At what strain along [11-20] under uniaxial stress does Sc4InN5 (R-3m) have a uniaxial stress of 5.568 GPa, within 0.600 GPa? PET-MAD-S 1.6 runs in UPET 0.3.1 are used to find out. Runs are possible only at -1.5, -0.75, +0.75 and +1.5 %.

The first run, at +0.75 %, gives 2.722 GPa.

Current value: too low. It is known that more stretching needs more tensile stress. Accordingly, +1.5 % comes next and gives 5.310 GPa. That is within the tolerance of the target, so the search ends.